## Searching crystals that contain sodium for a target band gap

Using PBEsol in GPAW, we calculate the band gap of 14 crystals that contain sodium one by one until one reaches 3.219 eV, within 0.100 eV. For each candidate, the formation energy is already known from previous calculations:

```
candidate     structure  formation energy (eV/atom)
NaCd13            Fm-3c                       -0.03
Rb2NaTi2AgO6         C2                       -2.22
NaMnH4             Cmmm                        0.09
NaHgSb         P6_3/mmc                       -0.23
Na6SeS2          I4/mmm                       -1.06
Na2CaSe2           Ibam                       -1.27
NaTi2BiO6         I-42m                       -2.45
NaLaTaAlO6        F-43m                       -2.99
Na2PNO6              Pm                       -1.49
NaCdCuTe2         P-4m2                       -0.25
NaLaTiTaO6        F-43m                       -2.98
Na3Sb          P6_3/mmc                       -0.43
NaLiMn3Te4           Cm                       -0.19
NaTaS3             Amm2                       -0.90
```

To choose among the candidates, we use what earlier results for crystals that contain sodium show: a higher formation energy mostly comes with a smaller band gap.

We begin with Na2CaSe2. Its band gap comes out as 2.061 eV. The value is too low. A lower formation energy should help, so Rb2NaTi2AgO6 (-2.22 eV/atom) is next. Its result is 2.350 eV. Since the result lies below the target, we turn to a crystal with a lower formation energy. This is NaLaTaAlO6, at -2.99 eV/atom, and it gives 3.273 eV. This crystal meets the target of 3.219 eV, and the search stops after three runs.